Here is how I found the pressure at which NbB2 (P6/mmm) has a Fermi velocity of 8.425 ×10⁵ m/s, to within 0.020 ×10⁵ m/s. All runs were done with PBE in Quantum ESPRESSO 7.5. Bear in mind that the calculations can be set up at 0, 2.5, 5 and 10 GPa and at no other settings.

The first run, at 0 GPa, gave 8.123 ×10⁵ m/s. Because the run at the end of the range already gave too low a value, the remaining candidates all lay on one side of it. Of those, 2.5 GPa was next, and it gave 8.204 ×10⁵ m/s. On a straight line through the previous two points the target falls at about 9.3 GPa. Taking the nearest setting, 10 GPa, gave 8.433 ×10⁵ m/s. Since this lies within the tolerance, the search was complete after three runs.